## CaRu2PbO6 (I-42m): setting the volume per atom by means of the strain along [100] under uniaxial stress

To determine the strain along [100] under uniaxial stress at which CaRu2PbO6 (I-42m) attains a volume per atom of 12.040 Å³, within 0.006 Å³, a series of PBE calculations was carried out in Quantum ESPRESSO. Calculations are available only at -3, -2, -1 and 0 %, so the search is confined to these settings.

The first calculation, at 0 %, gives 12.161 Å³. It is known that stretching a crystal usually gives it more volume. As the result so far was too high, the search continued with −1 %, yielding 12.120 Å³. Drawing a straight line through the last two points suggests a setting of about −3.0 %. The calculation at −3 %, the nearest possible value, gives 12.039 Å³. This is close enough to the target of 12.040 Å³, and the search ended after three runs.